# The biaxial strain in the (001) plane that gives W3Mo5N8 (Cm) a chosen mean nearest-neighbour distance

The search varies the biaxial strain in the (001) plane until the mean nearest-neighbour distance of W3Mo5N8 (Cm) matches 2.178 Å within 0.001 Å, using PET-OMat-S in UPET 0.3.1. Only the settings 0, +1, +2 and +3 % are available for this search.

At 0 %, the first calculation gives 2.175 Å.

The current value is too low. It is known that stretching a crystal usually moves its atoms apart. This points the search to +1 %, and the run there gives 2.178 Å.

This result is close enough to 2.178 Å, and the search ends after two runs.